Which of 12 crystals that contain lanthanum has a minimum direct gap of 3.7 eV, within 0.1 eV? The minimum direct gap is determined for one candidate at a time with VASP 6.6.1 using PBEsol. The table below lists the formation energy of each candidate, taken from earlier calculations.

```
candidate,structure,formation energy (eV/atom)
SrLaInO4,I4mm,-2.5908
La2Ti2O7,Fd-3m,-3.4118
LaZnAgAs2,P3m1,-0.6773
La2SO6,C2/c,-2.8519
LaScAlBiO6,R3,-2.9202
La2ScAlN4,R3m,-1.2787
La4Zr3O12,R-3,-3.5709
La2ZnSnO6,Fm-3m,-2.4518
La3GeI5,P-1,-1.4699
LaLuSc2O6,P-3m1,-3.5511
LaYHf2O7,Imma,-3.6875
LaLuCu2Te2O2,P4mm,-1.8504
```

For crystals that contain lanthanum, earlier results show that the formation energy and the minimum direct gap mostly move in opposite directions, with a higher formation energy usually coinciding with a smaller minimum direct gap, and the search made use of this.

Calculated first, La2ZnSnO6 has a minimum direct gap of 2.0 eV. Since the target is undershot, the next candidate is LaLuSc2O6, whose formation energy is lower at -3.5511 eV/atom, and it returns 3.1 eV. Too low a result leads next to LaYHf2O7, whose formation energy of -3.6875 eV/atom is lower, and the calculation gives 3.7 eV. As this result meets the target within the tolerance, this crystal is the one being looked for, and the search was complete after three runs.